### Worked exercise: searching crystals of three elements for a given transverse speed of sound

Calculations with PBEsol in VASP, one candidate at a time, are used to find which of 14 crystals of three elements has a transverse speed of sound of 3.67 km/s, within 0.09 km/s.

We start from known values. The mean nearest-neighbour distance of each candidate has been calculated before, and the table shows the results.

| candidate | structure | mean nearest-neighbour distance (Å) |
|---|---|---|
| RbZn4As3 | P4/mmm | 2.6440 |
| YAlGe | I4_1md | 2.6378 |
| Ti2TaSi2 | P4/mbm | 2.4919 |
| V2MoB6 | R-3m | 1.9240 |
| Al4Ni3Pt | Cmmm | 2.5036 |
| Ti2TaAl5 | P4/mmm | 2.7633 |
| Mg6SbAs3 | Cm | 2.6770 |
| ZrTaB2 | P4/mmm | 2.3470 |
| Zn2TeSe | P-4m2 | 2.5067 |
| CaRu2As2 | I4/mmm | 2.5737 |
| Al4As3P | P-4m2 | 2.4297 |
| ZnBe2Cu3 | P-3m1 | 2.3404 |
| Al3InP4 | Pm | 2.3822 |
| CdHg3Te4 | P-43m | 2.8176 |

For crystals of three elements, earlier results suggest that the transverse speed of sound tends to be lower when the mean nearest-neighbour distance is larger. We let this guide the search. The first candidate is Al4Ni3Pt, and its transverse speed of sound comes out as 2.95 km/s. This is too low, so we turn to a crystal with a smaller mean nearest-neighbour distance: ZrTaB2, with 2.3470 Å. It gives 3.74 km/s. This crystal meets the requirement, and we stop here after two runs.